The band gap of crystals that contain tellurium: a search for a given value

Among 12 crystals that contain tellurium, a crystal with a band gap of 0.482 eV within 0.080 eV is sought. The candidates are calculated one after another with r2SCAN in VASP 6.6.1. The crystal structures had previously been relaxed with PBEsol.

The table below lists the known mean atomic mass of each candidate.

| candidate | mean atomic mass (u) |
|---|---|
| Mg2ZnHg2Te5 (Cm) | 115.3 |
| GaFe2AgTe4 (C2) | 100.0 |
| KAlTe2 (I4/mcm) | 80.3 |
| Cd3HgTe2Se2 (P3m1) | 118.9 |
| Sm2TeO2 (I4/mmm) | 92.1 |
| Mg7HgTe2Se6 (Amm2) | 68.7 |
| Mg4SnTe4Se (R3m) | 80.5 |
| MoTe2O9 (Cmmm) | 41.3 |
| BiSbTe2Se (C2) | 133.0 |
| Sn3Te2S2 (P-1) | 96.5 |
| HgZnTe2 (R3m) | 130.3 |
| Hg5TeSe4 (I-4m2) | 144.6 |

In earlier results for crystals that contain tellurium, crystals with a higher mean atomic mass were mostly found to have a smaller band gap, and this was taken into account in choosing the next candidate. For Mg7HgTe2Se6, the first crystal calculated, the band gap comes out as 1.954 eV. This result is too high, so a crystal with a higher mean atomic mass is taken next: HgZnTe2, with a mean atomic mass of 130.3 u. It gives 0.458 eV. This crystal is therefore the one that was sought, and the search was concluded after two runs.